This section identifies which of 12 crystals that contain copper has a Fermi velocity of 7.41 ×10⁵ m/s, within 0.40 ×10⁵ m/s. We calculated candidates one by one with PBE+D3(BJ) in Quantum ESPRESSO 7.5. The crystal structures had been relaxed beforehand with PBEsol.

For each candidate, the table gives the known mean atomic mass.

```
candidate	mean atomic mass (u)
Cu2NCl (C2)	44
GaCuSeS (P3m1)	61
Cu2IN (C2)	67
Cu2AgAu (P3m1)	108
GaCuS2 (P4/mmm)	49
ZnCuO2 (P3m1)	40
InCu2Ag (P3m1)	87
GaCuSe2 (P4/mmm)	73
MgCuO2 (R-3m)	30
GaCuTe2 (P4/mmm)	97
ZnCu (R-3m)	64
ZnCu (P4/mmm)	64
```

The choice of candidates followed a trend from earlier results for crystals that contain copper. In these, the mean atomic mass and the Fermi velocity mostly rise together. We began with GaCuSeS, which gives 2.36 ×10⁵ m/s. The result falls short of the target. InCu2Ag, with its higher mean atomic mass of 87 u, gives 9.27 ×10⁵ m/s. The linear estimate for the mean atomic mass is 80 u. Among those left, GaCuSe2 is closest, at 73 u. Its value is 7.57 ×10⁵ m/s. The result lies within the tolerance. This crystal is the one sought for a target of 7.41 ×10⁵ m/s, found after three runs.